Which of 12 crystals of four elements has an elastic constant C11 of 81 GPa, within 10 GPa? We calculate the elastic constant C11 for one candidate at a time, with PET-MAD-S 1.6 in UPET.

The table below shows the mean nearest-neighbour distance for each candidate, taken from earlier calculations.

```
candidate,structure,mean nearest-neighbour distance (Å)
Zn4CdTe2S3,R3m,2.41
Hf3TiAl2C2,P3m1,2.39
LaAlInN3,P3m1,2.28
TaWMoN3,P3m1,2.17
ZrHfGe2O8,I-4,1.83
Ga2InAu3C3,P-62m,2.08
Ga4CdSb4Se,R3m,2.62
CdAg2SiSe4,I-4,2.43
BaHfGeCl,R3m,2.86
CsNaGeBr6,F-43m,2.70
Zr2WMoN4,P-6m2,2.10
BaAg4SbP,R3m,2.80
```

Earlier data on crystals of four elements show a trend. Those with a larger mean nearest-neighbour distance mostly have a lower elastic constant C11. We let this trend guide the search.

Candidate one is CsNaGeBr6. The calculation gives 28 GPa. This is too low. So we pick a crystal with a smaller mean nearest-neighbour distance: Ga4CdSb4Se, with 2.62 Å. It gives 86 GPa. This is within the tolerance of the target, and the search stops after two runs.